Strain along [001] under uniaxial stress needed for the target volume per atom of Li2Se (antifluorite)

At which strain along [001] under uniaxial stress does the volume per atom of Li2Se (antifluorite) come to 17.44 Å³, within 0.02 Å³? We answer this with PBEsol calculations in Quantum ESPRESSO. Runs are possible only at -1.6, -0.8, 0, +0.8 and +1.6 %.

The first result, at +0.8 %, is 17.60 Å³. So far the result is too high, and stretching a crystal usually gives it more volume. The search therefore moves to 0 %, giving 17.52 Å³.

The last two runs, joined by a straight line, point to about -0.80 %. The nearest setting available is -0.8 %, which gives 17.44 Å³. The target, 17.44 Å³, is met within tolerance. Search complete.